Search among palladium-doped crystals for a target substitution energy

This entry searches 13 palladium-doped crystals for a substitution energy of 0.5 eV within 0.1 eV. Each candidate is calculated in turn with PBEsol in GPAW 26.7.0. Earlier calculations give the change in volume per atom of each candidate, listed below.

| candidate | crystal structure | defect | change in volume (%) |
|---|---|---|---|
| ZrAu2 | I4/mmm | Pd-doped, cell of 27 atoms | −0.51 |
| LiGaAg2 | Heusler | Pd-doped, cell of 32 atoms | −0.50 |
| Ti2Al2RhRu3 | P4/mmm | Pd-doped, cell of 32 atoms | 0.40 |
| CoSi2 | R-3m | Pd-doped, −1% biaxial strain in the (111) plane, cell of 24 atoms | 1.87 |
| Al2Cu | I4/mcm | Pd-doped, cell of 24 atoms | 1.23 |
| CoSi | P2_13 | Pd-doped, cell of 32 atoms | 1.81 |
| Cu3SbSe4 | I-42m | Pd-doped, cell of 32 atoms | 0.67 |
| YCo2B2 | I4/mmm | Pd-doped, cell of 25 atoms | 1.69 |
| PtRu2 | R32 | Pd-doped, cell of 24 atoms | 0.53 |
| Ga2CuAgSe4 | I-4 | Pd-doped, cell of 32 atoms | 0.80 |
| HfTiO4 | I-4m2 | Pd-doped, cell of 30 atoms | 0.54 |
| NiRuSi2 | P4/mmm | Pd-doped, cell of 32 atoms | 0.83 |
| Zr2Rh | I4/mcm | Pd-doped, cell of 24 atoms | 0.14 |

Earlier results for palladium-doped crystals show that those with a larger change in volume per atom mostly have a higher substitution energy. This trend guides the choice of candidates, and it applies only to palladium-doped crystals. First candidate: Pd-doped Zr2Rh, giving 0.2 eV. The next candidate, Pd-doped Ti2Al2RhRu3, has a larger change in volume per atom of 0.40 % and gives 0.5 eV. The search stops here, since this crystal meets the target. Total: two runs.